**Which strain along [100] under uniaxial stress gives the transverse strain we want for InAlN2 (Cm)**

We want the strain along [100] under uniaxial stress at which InAlN2 (Cm) has a transverse strain of −0.80 %, to within 0.09 %. To find it we run LDA in VASP 6.6.1 at several settings. Calculations can be done at -3, -1.5, +1.5 and +3 %, and at no other setting.

We start at −3 % and get 0.86 %. Our last value was too high, and since a crystal that is stretched in one direction usually shrinks across it, we know where to look next. The run at +1.5 % gives −0.42 %. Fitting a straight line to the last two runs gives an estimate of about +2.8 %. We take +3 %, as close as we can get, and obtain −0.84 %. That meets the target of −0.80 % within the tolerance, so no further runs are needed.

To keep the record complete, every run described above appears in the table below, earliest first.

| strain (%) | transverse strain (%) |
|---|---|
| −3 | 0.86 |
| 1.5 | −0.42 |
| 3 | −0.84 |